The question is which share of Zn replaced by Mg brings the effective hole mass of ZnSe (zinc blende) to 0.370 mₑ within 0.010 mₑ. It is answered by runs with PBEsol in CP2K. The available settings are limited to 0, 25, 50, 75 and 100 %.

The search begins at 100 %, which gives 0.444 mₑ. The first run used a setting at one end of the range. Its value was too high. Only settings on one side remain. The next run uses 75 %. It gives 0.373 mₑ. This is within the tolerance. The search ends.